The question here is at which biaxial strain in the (100) plane the density of GeSnO4 (P2_1/c) reaches 6.478 g/cm³, within 0.010 g/cm³. Calculations with PBE in VASP are used to answer it. Calculations are available only at the following settings: -1.5, -0.75, 0, +0.75 and +1.5 %.

Starting at -0.75 %, the result is 6.413 g/cm³.
With the result too low, we can rely on a simple physical fact: stretching a crystal usually lowers its density. The setting that this suggests next is -1.5 %, and it gives 6.476 g/cm³.
The result lies within the tolerance of the target value, so no further runs are needed.